This section searches 12 crystals of four elements for one with a maximum zone-centre phonon frequency without LO shift of 338 cm⁻¹, to within 20 cm⁻¹. Candidates are calculated one at a time with SevenNet-0 in SevenNet 0.13.0. The following table collects the mean nearest-neighbour distance of every candidate, taken from earlier calculations.

```json
[
  {"candidate": "CaNb2Sn3O9", "structure": "P-3m1", "mean nearest-neighbour distance (Å)": 2.1183},
  {"candidate": "InBiSO2", "structure": "I4mm", "mean nearest-neighbour distance (Å)": 2.4017},
  {"candidate": "Sr2HfPbO6", "structure": "I4/m", "mean nearest-neighbour distance (Å)": 2.2005},
  {"candidate": "MgZn4Hg3S8", "structure": "Pm", "mean nearest-neighbour distance (Å)": 2.4156},
  {"candidate": "PtRuSiGe", "structure": "Pmc2_1", "mean nearest-neighbour distance (Å)": 2.4258},
  {"candidate": "MnInAsSe", "structure": "R3m", "mean nearest-neighbour distance (Å)": 2.6070},
  {"candidate": "SiGeSn2O8", "structure": "I-4m2", "mean nearest-neighbour distance (Å)": 1.7750},
  {"candidate": "Nb2Cr2CN", "structure": "P4mm", "mean nearest-neighbour distance (Å)": 2.0426},
  {"candidate": "Al2Co2NiAg", "structure": "P-4m2", "mean nearest-neighbour distance (Å)": 2.4509},
  {"candidate": "SrCaCo8Sn4", "structure": "I422", "mean nearest-neighbour distance (Å)": 2.5546},
  {"candidate": "MgZrNi2Sb2", "structure": "R3m", "mean nearest-neighbour distance (Å)": 2.6337},
  {"candidate": "ScIn2Cu3O6", "structure": "C2/m", "mean nearest-neighbour distance (Å)": 1.9325}
]
```

The choice was guided by a trend seen in earlier results for crystals of four elements, namely that a larger mean nearest-neighbour distance mostly comes with a lower maximum zone-centre phonon frequency without LO shift.

1. The first calculation is made for Nb2Cr2CN and gives 588 cm⁻¹.
2. The value exceeds the target, and the search therefore moves to a larger mean nearest-neighbour distance. For InBiSO2, with a mean nearest-neighbour distance of 2.4017 Å, the result is 517 cm⁻¹.
3. Since the result lies above the target, the next candidate should have a larger mean nearest-neighbour distance. This is MnInAsSe, with 2.6070 Å, and its calculation gives 200 cm⁻¹.
4. By a linear estimate from the last two runs, the target lies at a mean nearest-neighbour distance of about 2.5176 Å. The calculation for the nearest remaining candidate, SrCaCo8Sn4 with 2.5546 Å, gives 226 cm⁻¹.
5. A linear estimate from the two most recent results places the target near a mean nearest-neighbour distance of 2.3289 Å. Among the crystals left, MgZn4Hg3S8, with 2.4156 Å, is closest and yields 328 cm⁻¹.

The result agrees with the target of 338 cm⁻¹ within the tolerance, and the search among the crystals ends here.